Calculations with PET-OMat-S in UPET 0.3.1 are used to find the share of Se replaced by Te at which the lattice parameter a of SiSnSe3S (single layer) equals 3.871 Å to within 0.001 Å. Only the settings 0, 16.7, 50, 83.3 and 100 % were available for the runs.

First, 16.7 % is tried, giving 3.678 Å. This is too low, and a single run does not show which way to go, so a second run is made at 83.3 %. It gives 3.871 Å. The tolerance is satisfied at this point, which concludes the search.